At which pressure does the lattice parameter a of RhRu (C2) reach 8.0581 Å, within 0.0060 Å? Calculations with r2SCAN in VASP 6.6.1 answer this. For this question the available settings are 0, 4, 8, 12 and 16 GPa, and the answer must be drawn from among them.

A first calculation at 0 GPa yields 8.1252 Å.
It helps here to recall that pressure usually shortens the lattice parameters. The value obtained so far is too high, so the next run uses 4 GPa, on the side this indicates, and yields 8.0907 Å.
Drawing a straight line through the last two results, we expect the target at about 7.8 GPa. The closest setting we can use is 8 GPa. It gives 8.0579 Å.
With this result inside the tolerance, the search is complete. It took three runs.